This protocol describes a search for the strain along [0001] under uniaxial stress at which the mean nearest-neighbour distance of Si3N4 (P6_3/m) equals 1.724 Å within 0.001 Å. All runs use r2SCAN+rVV10 in VASP 6.6.1. In this protocol, the allowed settings are fixed to -2.4, -1.6, -0.8 and 0 %. Intermediate settings cannot be run.

We begin with 0 %, which yields 1.730 Å. Known from physics: stretching a crystal usually moves its atoms apart. With the current value too high, the search moves to −0.8 % and obtains 1.728 Å. The last two runs, joined by a straight line, point to roughly −2.40 %. At −2.4 %, the nearest setting available, the result is 1.719 Å. A straight line through the last two runs reaches the target at about −1.51 %. The nearest available setting is −1.6 %, which gives 1.724 Å. This lies within the tolerance around the target of 1.724 Å, so the search ends after four runs.